To find out at which pressure the maximum atomic spin moment of Fe3Si (Fm-3m) equals 2.42 μB within 0.01 μB, a series of PBEsol runs was made in GPAW. We only have calculations at 0, 5, 10 and 20 GPa, so those are the settings to choose from.

At 0 GPa, the first result is 2.46 μB. An extreme setting was tried first. The value there is too high. Only one direction is left open. Setting 5 GPa is run next. It yields 2.42 μB. That result is within the tolerance, which ends the search.